The aim here is to find the biaxial strain in the (0001) plane at which Al4C3 (R-3m) has a density of 3.07 g/cm³, to within 0.01 g/cm³. The runs were done with r2SCAN in VASP. Calculations are available only at the following settings: -1.5, 0, +1.5 and +3 %.

The first run, at 0 %, gives 2.99 g/cm³.
The value so far is too low. Since stretching a crystal usually lowers its density, the next setting to try is −1.5 %, which gives 3.07 g/cm³.
This is within the tolerance of the target, so the search stops here after two runs.